## A crystal with the wanted band gap among crystals that contain chlorine

The question was which of 10 crystals that contain chlorine has a band gap of 6.306 eV, within 0.200 eV. I calculated the band gap one candidate at a time with HSE06@PBE in GPAW. For the geometries, I used structures relaxed with PBE. Here are the known values of the mean atomic mass for all the candidates.

\begin{tabular}{lrr}
\hline
candidate & structure & mean atomic mass (u) \\
\hline
CsAu2Cl3 & Cmcm & 106 \\
LaClO & P4/nmm & 63 \\
Mg4As2BrCl & P2/m & 45 \\
Cs4NbBiBr3Cl9 & Cm & 77 \\
Cs2Pb2I3Cl3 & P-4m2 & 117 \\
NaLi3H8Cl4O4 & C2/m & 13 \\
CsClO3 & R3m & 43 \\
NaLiICl & R3m & 48 \\
LuY2ClO4 & P4/mmm & 57 \\
Cd3Br3ClF2 & Fmm2 & 72 \\
\hline
\end{tabular}

Earlier results for crystals that contain chlorine show that those with a higher mean atomic mass mostly have a smaller band gap, so I used that to guide the choice.

First up was Mg4As2BrCl, with a result of 1.387 eV.

The value was below the target. Going to a lower mean atomic mass meant NaLi3H8Cl4O4, at 13 u, which gave 6.505 eV.

That matches the target of 6.306 eV, so the search among the crystals ended here after two runs.